At which strain along [010] under uniaxial stress does the volume per atom of ZrSnSe2S2 (C2) come to 33.19 Å³, within 0.01 Å³? This was determined from PBE calculations in GPAW. Within this study, runs can be made at -3, -1.5, 0, +1.5 and +3 % and at no other setting.

At -1.5 %, the initial calculation yields 33.23 Å³. To establish a direction after this too-high value, we calculated at -3 %, obtaining 33.26 Å³. The linear estimate from the last two runs is about +0.5 %. Choosing the nearest setting, 0 %, gives 33.19 Å³. This lies within the tolerance, and the search for 33.19 Å³ ended after three runs.